Using Quantum ESPRESSO with PBEsol, we search for the biaxial strain in the (001) plane at which the Debye temperature of Na2HgO2 (I4/mmm) equals 271 K, allowing 1 K. Runs can be performed at -4.5, -3, -1.5 and 0 %, but not at any intermediate setting.

A first run at 0 % gives 265 K. Starting from an extreme setting, the first result came out too low. This leaves the settings on one side only, and the next run, with −3 %, yields 277 K. A straight line through the last two runs reaches the target at about −1.5 %. The nearest available setting, −1.5 %, gives 271 K. This matches the target of 271 K within the tolerance, so the search ends.

Below is a summary of every run so far, listed in the order they were done.

\begin{tabular}{lr}
\hline
strain (\%) & elastic Debye temperature (K) \\
\hline
0 & 265 \\
-3 & 277 \\
-1.5 & 271 \\
\hline
\end{tabular}